Sought is the biaxial strain in the (110) plane at which Ti3Cu (Cu3Au type) has an in-plane stress of −0.324 GPa (within 0.080 GPa). Calculations with LDA in CP2K 2026.2 are used for this. Only the settings -1, -0.5, +0.5 and +1 % can be used for the runs.

The first run is made at +1 %, and 0.787 GPa is obtained. Because more stretching needs more tensile stress, a value that is too high indicates on which side the next setting should lie. The setting +0.5 % was taken and yielded 0.343 GPa. The linear estimate from the last two runs is about −0.25 %. At −0.5 %, the closest setting available, −0.374 GPa is obtained. This result is accepted, as it falls within the tolerance of the target. The search required three runs.